Determination of the biaxial strain in its plane at which MoO3 (single layer) attains a prescribed electron affinity

Calculations with PBEsol, performed with VASP 6.6.1, are used to establish at which biaxial strain in its plane the electron affinity of MoO3 (single layer) comes to 6.61 eV within 0.01 eV. The settings open to calculation are restricted to 0, +0.75, +1.5 and +3 %.

A value of 6.85 eV results from the first run, at 0 %. A value that is too high was obtained in the first run, which used the end point of the range of settings. The remaining settings all lie on one side of it, and +1.5 % is taken next. It gives 6.72 eV. A linear estimate from the last two runs places the target at about +2.77 %. The run is therefore made at +3 %, the nearest available setting, and yields 6.61 eV. With this result the target of 6.61 eV is reached within the tolerance, and the search is ended.